The pressure needed for a given lattice parameter b of B4AsP2N (Amm2)

The aim is to find the pressure that brings the lattice parameter b of B4AsP2N (Amm2) to 6.16 Å, to within 0.01 Å. Each run is a calculation with AM05 in VASP 6.6.1. Calculations are available only at 0, 4, 8 and 12 GPa.

At 4 GPa, the first calculation gives 6.19 Å.

So far the value is too high. It is known that pressure usually shortens the lattice parameters, and this points to 8 GPa as the next setting. The calculation there gives 6.15 Å. Since the value is now within the tolerance, no further runs are needed. The search took two runs in all.